Question: at which strain along [001] under uniaxial stress does the band gap of SnO2 (rutile) reach 1.275 eV, within 0.010 eV? Answered by calculations with LDA in CP2K. The admissible settings are -3, -2, -1 and 0 %, and no others.

Starting at 0 %: 1.080 eV.

Since the first run already sat at an end of the range and came out too low, every remaining candidate lies on one side of it. Next: −1 %. Result: 1.154 eV.

A straight line through the last two runs reaches the target at about −2.6 %. The nearest available setting is −3 %, which gives 1.303 eV.

Target bracketed by −3 % and −1 %. Next: −2 %, giving 1.229 eV.

The target 1.275 eV falls between the results for −3 % and −2 %, which are adjacent settings. Both miss the tolerance. Closest: −3 %, at 1.303 eV. A straight line between the two results crosses the target near −2.6 %.